At which biaxial strain in the (100) plane does the volume per atom of Y2MgNiAg (Cmmm) come to 22.581 Å³, within 0.050 Å³? Runs with PBEsol in GPAW were made to find out. Only the settings 0, +1.5, +3 and +4.5 % were available for the runs.

The first run, at 0 %, gave 21.470 Å³. The value so far was too low. Since stretching a crystal usually gives it more volume, the next run used +1.5 %, which gave 21.858 Å³. The last two runs, joined by a straight line, met the target near +4.3 %. The next run used +4.5 %, as near as was available, and gave 22.555 Å³. That met the target of 22.581 Å³ within the tolerance, so the search stopped.